**Finding the biaxial strain in the (11-20) plane that gives InGaZnO4 (R3m) a chosen in-plane stress**

At what biaxial strain in the (11-20) plane does the in-plane stress of InGaZnO4 (R3m) come to 7.631 GPa, within 0.800 GPa? I answered this with r2SCAN calculations in VASP. Because the available runs cover just -3, -1.5, +1.5 and +3 %, the question can only be answered to the resolution of these settings.

The first run, at -1.5 %, gives -3.712 GPa. It is known that more stretching needs more tensile stress. As the result up to this point was too low, this pointed towards +1.5 %, which gave 3.845 GPa. A linear estimate based on the last two runs gives about +3.0 %. The nearest available setting is +3 %, and there the result is 7.793 GPa. This is within the tolerance: +3 % gives 7.793 GPa, so three runs were enough to reach 7.631 GPa.